# The band gap of crystals of three elements: looking for a match

We search 14 crystals of three elements for a band gap of 1.13 eV, allowing 0.20 eV either way. One candidate at a time, the band gap is calculated with BLYP in the unnamed plane-wave code. From earlier calculations, we already know the mean nearest-neighbour distance of each candidate. The table below lists these values.

\begin{tabular}{lr}
\hline
candidate & mean nearest-neighbour distance (Å) \\
\hline
BPO4 (I-4) & 1.49 \\
LiTaO3 (cubic perovskite) & 2.16 \\
ZrHf3O8 (P-42m) & 2.07 \\
Zn3CdO4 (Pm) & 2.04 \\
LaAgO2 (P6\_3/mmc) & 2.18 \\
Al3As2P (Imm2) & 2.45 \\
Ga3As2P (Imm2) & 2.47 \\
AlPO4 (I-4) & 1.58 \\
Al2AsN (Cm) & 2.08 \\
Li9Bi2Sb (Immm) & 2.89 \\
In3As2P (Imm2) & 2.67 \\
BaZrN2 (P4/nmm) & 2.27 \\
MgSiO3 (R-3) & 1.84 \\
GaPO4 (I-4) & 1.60 \\
\hline
\end{tabular}

Earlier results show that, for crystals of three elements, the band gap is mostly smaller where the mean nearest-neighbour distance is larger. This is the rule we use to pick candidates.

1. First up is ZrHf3O8. Its band gap is 4.42 eV.
2. The result is above the target. We therefore move to a larger mean nearest-neighbour distance and try In3As2P (2.67 Å), which gives 0.00 eV.
3. A straight line through the last two results puts the target at a mean nearest-neighbour distance of about 2.52 Å. Of the candidates left, Ga3As2P comes nearest (2.47 Å), and it gives 0.00 eV.
4. The value lies below the target, so we turn to BaZrN2, whose mean nearest-neighbour distance of 2.27 Å is smaller. It comes out at 1.22 eV.

So this crystal is the one we were searching for, and we can stop here.